# A search for static permittivity among crystals that contain silicon

This search uses r2SCAN in the unnamed code to calculate the static permittivity of 11 crystals that contain silicon, one at a time, until one comes to 10.1 within 0.2.

For every candidate, earlier calculations provide the band gap, listed below.

```
candidate    structure  band gap (eV)
SiS2            P3_221           2.85
Si3Sn3N8            Cc           1.89
Si3Ge2SnN8          Cc           3.30
Si6GeSn5N16         P1           2.17
Si2SnO6             C2           4.09
Si3GeSn2N8          Cc           2.47
Si2N2O          Cmc2_1           5.61
SiC             P6_3mc           2.60
SiS2             I-42d           3.53
Si2GeSn3N8          Cm           1.60
SiO2            rutile           6.51
```

Earlier results for crystals that contain silicon show that those with a larger band gap mostly have a lower static permittivity, which helps guide the choice. First up is Si2SnO6, which gives 5.5. Too low, so the next pick has a smaller band gap. That is Si3GeSn2N8, at 2.47 eV, and it comes out at 10.0. That matches 10.1 closely enough, so this crystal is the one.